The volume per atom of ZrSi2GeSn2N8 (Pm) is to be brought to 13.81 Å³, within 0.02 Å³, by choosing the strain along [001] under uniaxial stress. MACE-MPA-0 calculations in MACE 0.3.16 are used. Calculations are available only at -4.5, -3, -1.5 and 0 %.

At 0 %, the first result is 14.17 Å³. The result so far was too high. Since stretching a crystal usually gives it more volume, the next run used −3 %. It gave 13.96 Å³. A straight line through the last two runs reaches the target at about −5.1 %. The nearest available setting is −4.5 %. It gives 13.82 Å³. With 13.82 Å³ at −4.5 %, the target is met. The search used three runs.